Calculations with PBEsol in the unnamed plane-wave code were run to find the biaxial strain in the (001) plane that brings the mean nearest-neighbour distance of Co2Ni3Si10 (I4/mmm) to 2.2688 Å, within 0.0010 Å. For this search, the permitted settings are -4.5, -3, -1.5 and 0 % and no others.

With the first setting, 0 %, the value is 2.2923 Å. So far the value is too high. Since stretching a crystal usually moves its atoms apart, the next setting lies on the side that corrects this, and -1.5 % gives 2.2819 Å. The last two runs, joined by a straight line, point to about -3.4 %. Taking the nearest setting, -3 %, gives 2.2741 Å. A straight line through the last two runs reaches the target at about -4.0 %. The nearest available setting is -4.5 %, which gives 2.2694 Å. Since the result falls within the tolerance of the target, the search ends.